# Setting the mean nearest-neighbour distance of BaCu2O2 (I4_1/amd) by means of biaxial strain in the (110) plane

The task is to find the biaxial strain in the (110) plane at which the mean nearest-neighbour distance of BaCu2O2 (I4_1/amd) reaches 1.994 Å, within 0.003 Å. Calculations with PET-OMAD-S in UPET answer this. Calculations are available only at -3, -1.5, 0, +1.5 and +3 %.

The first run is at 0 %. It gives 1.980 Å.

A result that is too low calls for a change of setting. The change is chosen because stretching a crystal usually moves its atoms apart. +3 % is taken next. It yields 2.007 Å.

By a straight line through the last two results, the target lies at about +1.6 %. Of the available settings, +1.5 % is nearest. It yields 1.994 Å.

The target of 1.994 Å is reached within the tolerance. The search ends after three runs.